# Target elastic constant C12 across crystals of space group R3m

This search looks for an elastic constant C12 of 138.10 GPa, within 4.00 GPa, among 11 crystals of space group R3m, calculating one candidate at a time with PET-OMAD-S in UPET.

The table lists the mean nearest-neighbour distance for each candidate, taken from earlier calculations.

| candidate | mean nearest-neighbour distance (Å) |
|---|---|
| Hg4Te3Se | 2.758 |
| Ga3InBi3P | 2.562 |
| LiAlS2 | 2.229 |
| Al3Ga2AsP4 | 2.370 |
| ZrHfTi2N4 | 2.168 |
| AlIn6Sb7 | 2.785 |
| GePbSeS | 2.779 |
| K4ZnSbAs | 2.976 |
| TiMoN | 2.070 |
| Li4Al2CdPd | 2.609 |
| Mg2BeHg2Te5 | 2.691 |

For crystals of space group R3m, earlier results show mean nearest-neighbour distance and elastic constant C12 mostly moving in opposite directions. A larger mean nearest-neighbour distance therefore points to a lower elastic constant C12.

The first candidate is Mg2BeHg2Te5, with an elastic constant C12 of 30.28 GPa.

Below the target. Next is TiMoN, whose mean nearest-neighbour distance is smaller at 2.070 Å, giving 146.96 GPa.

A straight line through the last two results puts the target at a mean nearest-neighbour distance of about 2.117 Å. Of the remaining candidates, ZrHfTi2N4 comes nearest, at 2.168 Å, and gives 135.56 GPa.

The search ends here. This crystal meets the target of 138.10 GPa.